A screen of crystals of space group P-3m1 for a chosen density of states near the Fermi level

Which of 10 crystals of space group P-3m1 has a density of states near the Fermi level of 0.652 states/eV per atom, within 0.020 states/eV per atom? To answer this, we run rVV10 calculations in VASP, one candidate at a time. Before the search, we collect the known mean atomic mass of every candidate in a table.

```
candidate	mean atomic mass (u)
NbSe2	83.62
InHgB2C2	60.18
Sr2Bi2Te5	136.80
ZrVS4	45.07
Ni2IrSi6	53.12
Ga2CCl2	44.47
HfVS4	59.61
TiVS4	37.84
TaSn2S6	67.86
LiHgB2C2	42.20
```

The choice follows a trend from earlier results. In crystals of space group P-3m1, the density of states near the Fermi level is mostly higher when the mean atomic mass is higher.

The search opens with Sr2Bi2Te5, which gives 1.028 states/eV per atom. Because the result is too high, we move to a lower mean atomic mass and choose NbSe2 (83.62 u). Its result is 0.643 states/eV per atom. That is close enough to 0.652 states/eV per atom, and the search ends with this crystal.